This section searches 11 crystals of space group P-1 for a crystal with an effective hole mass of 2.591 mₑ, to within 0.080 mₑ. Each candidate in turn is calculated in VASP with PBEsol. Values of the band gap, known from earlier calculations, are available for all candidates and are gathered below.

| candidate | band gap (eV) |
|---|---|
| K2SnSe3 | 1.6 |
| ZrSi2GeO8 | 2.5 |
| ZrHf3O8 | 3.8 |
| Zr2SiSnO8 | 2.7 |
| SiGeSn2O8 | 1.5 |
| PdPtSe2S2 | 0.4 |
| Sc6Al4GaInN12 | 1.0 |
| HfSi2GeO8 | 2.7 |
| LaB2BrO4 | 3.7 |
| TiSi2GeO8 | 1.7 |
| ZnGe2O5 | 2.0 |

Earlier results for crystals of space group P-1 show that those with a larger band gap mostly have a larger effective hole mass. This trend guides the choice of candidates. The first candidate is SiGeSn2O8, whose effective hole mass comes out at 1.413 mₑ. Below the target as it is, this result calls for a crystal with a larger band gap. The choice falls on LaB2BrO4, with 3.7 eV, which gives 1.556 mₑ. With the last value too low, ZrHf3O8 is taken next, as its band gap (3.8 eV) is larger. The calculation yields 2.608 mₑ. Here the target of 2.591 mₑ is met, and the crystal in question has been found after three runs.